# Tuning the density of Ti3V2Si3 (P6_3/mcm) by biaxial strain in the (10-10) plane

For Ti3V2Si3 (P6_3/mcm), the density should reach 4.60 g/cm³, give or take 0.02 g/cm³. The setting varied is the biaxial strain in the (10-10) plane, and each run uses PBE in VASP. Runs are available only at the following settings: -1.5, 0, +1.5 and +3 %.

Starting at +3 %, the calculation gives 4.56 g/cm³.

So far the result is too low. It is known that stretching a crystal usually lowers its density, which points the search toward 0 %. That run gives 4.75 g/cm³.

The target lies between the results at 0 % and +3 %, so the next run is at +1.5 %, between the two. It gives 4.65 g/cm³.

Here the search runs out of settings. The result for +1.5 % and the result for +3 % sit on either side of 4.60 g/cm³, but neither is within the tolerance. Of the two, +3 % comes closest with 4.56 g/cm³. Joining the two results with a straight line reaches 4.60 g/cm³ near +2.3 %.